Choosing from crystals of space group Cm by maximum zone-centre phonon frequency without LO shift

Among 12 crystals of space group Cm, the aim is one with a maximum zone-centre phonon frequency without LO shift of 168.29 cm⁻¹, within 20.00 cm⁻¹. Candidates are calculated one after another with PET-OMat-S in UPET.

Earlier calculations already give the bulk modulus of every candidate. They are listed below.

| candidate | bulk modulus (GPa) |
|---|---|
| Si3Sn2C3 | 116.59 |
| Al5Ga3As5N3 | 75.53 |
| GeSnPb3 | 30.39 |
| MgNiSe2 | 47.78 |
| TaNbC2 | 299.02 |
| GaInS3 | 23.37 |
| Ga2In2SbP3 | 56.23 |
| Zn3Cd3Te5Se | 38.61 |
| Ga6AsN5 | 129.02 |
| Bi2Sb2Te3Se3 | 14.19 |
| Ni3Sn2Sb2 | 97.98 |
| Si9SnC2 | 99.25 |

For crystals of space group Cm, earlier results show a higher maximum zone-centre phonon frequency without LO shift mostly in those with a higher bulk modulus. The search follows this.

First candidate: MgNiSe2, giving 296.07 cm⁻¹. Since the value is too high, the next choice is Bi2Sb2Te3Se3, whose bulk modulus is lower at 14.19 GPa. The result is 173.30 cm⁻¹. That meets the target of 168.29 cm⁻¹, and the search stops after two runs.